**Zn2Al3GaO8 (Cm): finding the biaxial strain in the (010) plane that gives a chosen band gap**

We seek the biaxial strain in the (010) plane at which the band gap of Zn2Al3GaO8 (Cm) comes to 4.25 eV, within 0.01 eV. Each run is a calculation with mBJ in VASP 6.6.1. A separate relaxation with LDA supplied the crystal structures. Runs are possible at -4.5, -3, -1.5 and 0 % and at no other setting.

We begin at 0 %. The result is 4.01 eV. With the first run at the edge of the range and its value too low, one side of the range is closed. The next run is at -3 %. Its value is 4.16 eV.

A straight line through the last two runs reaches the target at about -4.8 %. The nearest available setting is -4.5 %, and it gives 4.26 eV. This lies within the tolerance. The search ends here.